Search among crystals that contain tungsten for a target density of states near the Fermi level

We searched 9 crystals that contain tungsten for one with a density of states near the Fermi level of 0.9 states/eV per atom (within 0.1 states/eV per atom). Candidates were calculated one after another with LDA in VASP 6.6.1. Structure relaxation had been done in advance, with r2SCAN.

The candidates and their already known mean atomic masses were as follows.

```
candidate  structure  mean atomic mass (u)
HfTa2W2C5       C2/m                 96.81
Ti3WSi4         Pmm2                 54.97
Ta2AlW      P4_2/mmc                143.18
RuWN          P4/nmm                 99.64
WMoSi2Ge2       Amm2                 80.20
Nb2W2CN3        P3m1                 75.94
TaW3Mo2         Amm2                154.06
ZrW2N3         P-3m1                 83.49
ZrW2MoN4        P3m1                 76.36
```

For crystals that contain tungsten, earlier results indicated that the density of states near the Fermi level is mostly higher where the mean atomic mass is higher. The choice was guided by this. A first calculation for ZrW2N3 gave 0.4 states/eV per atom. The value was below the target. We moved to a higher mean atomic mass and took Ta2AlW (143.18 u), which gave 1.2 states/eV per atom. The value was above the target. We moved to a lower mean atomic mass and took RuWN (99.64 u), which gave 0.7 states/eV per atom. After three runs, the search was stopped. The earlier results and the search rule pointed to a mean atomic mass between 99.64 u and 143.18 u for a target of 0.9 states/eV per atom. No untried candidate lay in that interval, and the nearest value found was 0.7 states/eV per atom, for RuWN.